# Biaxial strain in the plane normal to [111] required for a target volume per atom in AlRu (CsCl type)

The aim is to find the biaxial strain in the plane normal to [111] at which AlRu (CsCl type) has a volume per atom of 13.3 Å³, to within 0.1 Å³. Calculations were performed with LDA using the unnamed plane-wave code. The search is restricted to the computed settings, namely -0.83, 0, +0.42 and +2.08 %.

The first run, at 0 %, gives 12.9 Å³. As stretching a crystal usually gives it more volume, and the value obtained so far was too low, the search continued with +2.08 %. The result was 13.3 Å³. The result is close enough to 13.3 Å³, so no further runs are needed. The search took two runs.